At which strain along [0001] under uniaxial stress does the mean nearest-neighbour distance of AlBAsN (R3m) reach 1.790 Å, within 0.001 Å? This was determined by PBEsol calculations in ABINIT 10.8.3. Runs can be carried out at -3, -2, -1 and 0 % and at no other settings.

The search begins at -1 %, where the result is 1.786 Å.

The result up to this point is too low. Given that stretching a crystal usually moves its atoms apart, the setting 0 % is taken next, and it gives 1.790 Å.

The result is within the tolerance, so no further runs are needed. The search required two runs in total.